Among 12 point defects in crystals that contain silicon, a crystal with a maximum gap near the Fermi level of 0.425 eV within 0.070 eV is sought. The candidates are calculated one after another with r2SCAN in the unnamed plane-wave code. For each candidate, the distance to the site's neighbours obtained in earlier calculations is given in the table below.

```
candidate	crystal structure	defect	mean distance to neighbours (Å)
SiBiTe3	–	16.7% Sn, sheet	3.12
Si2GeN4	Imma	S-doped, cell of 28 atoms	2.21
SiC	R3m	O-doped, cell of 70 atoms	2.00
ZnAg2SiO4	Pc	Cd-doped, cell of 32 atoms	2.16
SiGe	P-6m2	Ga-doped, cell of 72 atoms	2.40
MgCu2SiSe4	Pmn2_1	Ge-doped, cell of 32 atoms	2.39
SiGe3	R3m	Al-doped, cell of 64 atoms	2.44
MnSiN2	Pna2_1	In-doped, cell of 32 atoms	2.09
Cd2Si2As3P	C2	Se-doped, cell of 32 atoms	2.60
CdSiP2	I-42d	10% Ga	2.44
Si9Sn	R3m	Sb-doped, cell of 40 atoms	2.56
SiO2	I-42d	Se-doped, cell of 24 atoms	2.24
```

Earlier results indicate that, within point defects in crystals that contain silicon, the maximum gap near the Fermi level mostly falls as the distance to the site's neighbours rises: those with a larger distance to the site's neighbours have a smaller maximum gap near the Fermi level. The search was directed on this basis.

1. The search is begun with CdSiP2 with 10% Ga, giving 1.502 eV.
2. The value is too high, and Sb-doped Si9Sn, having a larger distance to the site's neighbours of 2.56 Å, is therefore examined. It gives 0.417 eV.

This crystal is therefore the one that was sought, and the search was concluded after two runs.